The search covers 10 point defects in crystals that contain gallium and stops at one whose change in volume per atom is 0.44 %, within 0.10 %. Calculations use PBE+D3(BJ) in GPAW, one candidate per run. For each candidate, the distance to the site's neighbours is already known from earlier calculations:

| candidate | crystal structure | defect | mean distance to neighbours (Å) |
|---|---|---|---|
| GaSe | P-6m2 | I-doped, −0.75% biaxial strain in the (0001) plane, cell of 32 atoms | 2.7882 |
| Ga3InSe4 | P3m1 | Bi-doped, cell of 32 atoms | 2.6830 |
| Ga3InSe3S | P3m1 | 8.33% Hg | 2.6239 |
| Ga3InTeSe3 | P3m1 | Pb-doped, cell of 32 atoms | 2.8786 |
| Ga3InTe4 | P3m1 | Fe-doped, cell of 32 atoms | 2.5586 |
| GaTlSeS | P3m1 | I-doped, cell of 32 atoms | 2.8137 |
| Ga2In2TeSe3 | P3m1 | S-doped, cell of 32 atoms | 2.5444 |
| Ga2SeS | P6_3mc | 12.5% Cl, −1.5% biaxial strain in the (0001) plane | 2.5869 |
| GaInAsN | Pmm2 | 25% Si, −2% biaxial strain in the (100) plane | 2.4229 |
| Ga3InSe2S2 | P3m1 | Cd-doped, cell of 32 atoms | 2.5323 |

Earlier results for point defects in crystals that contain gallium show that those with a larger distance to the site's neighbours mostly have a larger change in volume per atom. The search uses this to choose the next candidate. The first run, for I-doped GaSe, yields a change in volume per atom of 0.74 %. The result lies above the target. Next is Ga3InSe3S with 8.33% Hg, whose distance to the site's neighbours of 2.6239 Å is smaller, and the calculation gives 0.34 %. The result is close enough to the target, and the search stops at this crystal.